Calculations with SevenNet-l3i5 in SevenNet are used to identify, among 14 crystals of space group R-3m, a crystal with a formation energy of -1.5013 eV/atom, within 0.1000 eV/atom. Candidates are taken one at a time. Known values of the mean atomic mass for all candidates are given in the table.

\begin{tabular}{lr}
\hline
candidate & mean atomic mass (u) \\
\hline
Nb2CoNiSi2 & 60 \\
Gd2PSe & 106 \\
ScAuF4 & 53 \\
Pd3Bi2O2 & 110 \\
ScAlN2 & 25 \\
Mn2Ni4HgGe & 77 \\
NaBiTe2 & 122 \\
NiCu & 61 \\
MgGeP2 & 40 \\
Na4LiF5 & 19 \\
MgAg & 66 \\
ScAlSiO & 29 \\
Li4NbZn3O8 & 28 \\
CuW & 124 \\
\hline
\end{tabular}

Among crystals of space group R-3m, earlier calculations indicate that those with a higher mean atomic mass generally also have a higher formation energy, and the selection was made on this basis.

The first calculation, for ScAlSiO, yields a formation energy of -1.3973 eV/atom.

The value exceeds the target. The next candidate therefore has a lower mean atomic mass: ScAlN2, at 25 u, which gives -1.5158 eV/atom.

As the result lies within the tolerance, the search ended with this crystal.